This search looks for the thickness of a film with (10-10) faces that brings the mean nearest-neighbour distance of Ti (P6/mmm) to 2.638 Å, within 0.004 Å, using PBE in Quantum ESPRESSO. The settings open to us are limited to 6.6, 10.6, 14.5 and 18.5 Å.

The first run, at 6.6 Å, gives 2.592 Å. Result too low at the extreme setting used first. Only one side is left to try, starting with 14.5 Å: 2.661 Å.

Target bracketed by 6.6 Å and 14.5 Å. Next run at 10.6 Å, between them: 2.639 Å. The search ends with this run, as the result lies within the tolerance.